**A worked search: density across crystals of space group Pnnm**

Here we search among crystals. There are 11 crystals of space group Pnnm to choose from. We want a density of 5.36 g/cm³ (within 0.20 g/cm³). Each calculation uses VASP with PBEsol and covers one candidate.

Below is the known mean atomic mass of each candidate.

```
candidate	mean atomic mass (u)
CuIrGe2	100.26
MoSb2	113.16
Hf2CN	95.75
WSb2	142.45
CoS2	41.02
CaF2	26.02
CrS2	38.71
CrSb2	98.51
CuSe2	73.83
PtS2	86.40
LiAuS2	67.01
```

In earlier results for crystals of space group Pnnm, mean atomic mass and density mostly rise together. So we pick candidates by their mean atomic mass. We begin with CrSb2. Its calculated density is 7.66 g/cm³. Too high, so the next pick has a lower mean atomic mass. That is CuSe2, at 73.83 u, and it comes out at 6.50 g/cm³. A linear estimate from the last two results points to a mean atomic mass near 49.58 u. The closest remaining candidate is CoS2, with 41.02 u. Its result is 5.00 g/cm³. With the result below the target, the search moved to LiAuS2, whose mean atomic mass is higher at 67.01 u, and obtained 5.95 g/cm³. The search is over, and it found no match. Keep in mind what the rule told us. The wanted mean atomic mass lies between 41.02 u and 67.01 u. Every untried candidate falls outside this range. For reference, CoS2 gave the closest result, 5.00 g/cm³.